### Screening bismuth-doped crystals for a target substitution energy

The question is which of 10 bismuth-doped crystals has a substitution energy of 1.109 eV, to within 0.200 eV. Candidates are calculated one after the other with r2SCAN+rVV10 in the unnamed code. The table below lists the distance to the site's neighbours for each candidate. These values come from earlier calculations.

```
candidate,crystal structure,defect,mean distance to neighbours (Å)
ZnGa2O4,spinel,"Bi-doped, cell of 28 atoms",2.1951
AlRu,CsCl type,"Bi-doped, cell of 32 atoms",2.8058
ZnTe,wurtzite,"Bi-doped, cell of 36 atoms",3.0451
Sr2SnO4,Cmce,"Bi-doped, cell of 28 atoms",2.1882
NbC,rock salt,"Bi-doped, cell of 32 atoms",2.3420
NaSnP,P6_3mc,"Bi-doped, cell of 24 atoms",2.6708
Mo2Te3S,P3m1,"Bi-doped, cell of 24 atoms",2.8730
Nb3Sn,Pm-3n,"Bi-doped, cell of 32 atoms",2.9893
WMoTe4,P-6m2,"Bi-doped, cell of 24 atoms",2.8613
GeSe,Pnma,"Bi-doped, cell of 32 atoms",2.7949
```

Among bismuth-doped crystals, a larger distance to the site's neighbours mostly goes with a smaller value of the substitution energy, according to earlier results. The search uses this relation. The calculation begins with Bi-doped Nb3Sn and yields 0.709 eV. The result is below the target. Moving to a smaller distance to the site's neighbours leads to Bi-doped Mo2Te3S, whose distance to the site's neighbours is 2.8730 Å. The calculation gives 0.992 eV. It meets the target of 1.109 eV within the tolerance. The search ends after two runs.